This search goes through 12 crystals that contain indium, one at a time, until one shows an elastic constant C13 of 128.65 GPa within 4.00 GPa. Method: PBEsol in VASP. From earlier calculations, mean nearest-neighbour distance for each candidate is as follows.

```
candidate,structure,mean nearest-neighbour distance (Å)
AlIn3Sb2P2,R3m,2.61
Ga2In3P5,I-4m2,2.46
AlGa2In2As5,R3m,2.49
AlIn3P4,P-4m2,2.48
GaInBP3,P3m1,2.20
In5As4P,I-4m2,2.61
V2In,I4/mmm,2.61
In2SbAs,R3m,2.69
In3CuP2Te2,P-4m2,2.55
YScIn2N4,I-4m2,2.26
Al2GaInO6,P-3m1,1.92
In2Ni3Sn,P6/mmm,2.60
```

Guide for the choice: in earlier results for crystals that contain indium, mean nearest-neighbour distance and elastic constant C13 mostly move in opposite directions, a larger mean nearest-neighbour distance with a lower elastic constant C13. The search begins with In2Ni3Sn, whose elastic constant C13 is 63.94 GPa. Since the value is too low, GaInBP3 is tried next for its smaller mean nearest-neighbour distance of 2.20 Å. It gives 48.71 GPa. For GaInBP3 the value moved away from the target, against the rule of thumb. The mean nearest-neighbour distance alone does not decide, and the search continues. Since the value is too low, Al2GaInO6 is tried next for its smaller mean nearest-neighbour distance of 1.92 Å. It gives 127.33 GPa. This is the crystal sought, and the search ends.